The task is to locate the pressure at which ZrTi2SnO8 (Pmm2) reaches a lattice parameter a of 3.444 Å, with a tolerance of 0.001 Å. Calculations were done with PBEsol in VASP 6.6.1. Only the following settings can be checked: 0, 3, 6 and 9 GPa.

Run 1 was made at 0 GPa and gave 3.452 Å. Current result: too high. It is known that pressure usually shortens the lattice parameters. That points to 6 GPa, which gives 3.434 Å. A straight line through the last two runs reaches the target at about 2.7 GPa. The nearest available setting is 3 GPa, which gives 3.444 Å. This lies within tolerance of the target of 3.444 Å, and the search ends after three runs.

Run log, in chronological order:

| pressure (GPa) | a (Å) |
|---|---|
| 0 | 3.452 |
| 6 | 3.434 |
| 3 | 3.444 |